Selecting a crystal by change in volume per atom among point defects in crystals that contain tungsten

Which of 11 point defects in crystals that contain tungsten has a change in volume per atom of -1.341 %, within 0.100 %? The change in volume per atom is calculated with PBE+D3(BJ) in VASP, one candidate at a time. Values of the distance to the site's neighbours from earlier calculations are collected below for all candidates.

| candidate | crystal structure | defect | mean distance to neighbours (Å) |
|---|---|---|---|
| W3MoSe8 | Pmm2 | As-doped, cell of 24 atoms | 2.529 |
| W3MoS8 | Pmm2 | Nb-doped, cell of 24 atoms | 2.435 |
| WMoS4 | R3m | Sb-doped, cell of 24 atoms | 2.757 |
| TaWSe2S2 | P3m1 | 25% As, −2.4% biaxial strain in the (0001) plane | 2.609 |
| WMoTe2Se2 | Pm | 25% Sb | 2.775 |
| NbWSe4 | P-3m1 | V-doped, cell of 36 atoms | 2.500 |
| TaW2MoSe8 | P3m1 | 25% Bi | 2.922 |
| VW3Se4S4 | P-6m2 | 8.33% I | 2.748 |
| NbWSeS3 | Pmm2 | 16.7% P | 2.439 |
| W4Se5S3 | P3m1 | Mo-doped, cell of 36 atoms | 2.522 |
| WMoSe3S | P3m1 | P-doped, cell of 24 atoms | 2.428 |

Among point defects in crystals that contain tungsten, a larger distance to the site's neighbours has mostly gone with a larger change in volume per atom in earlier results. The search uses this as a guide.

First, NbWSeS3 with 16.7% P is calculated, giving -0.684 %.

Too high. Next comes P-doped WMoSe3S, whose distance to the site's neighbours is smaller at 2.428 Å, and it gives -1.399 %.

The search is complete, since this crystal's result is within the tolerance.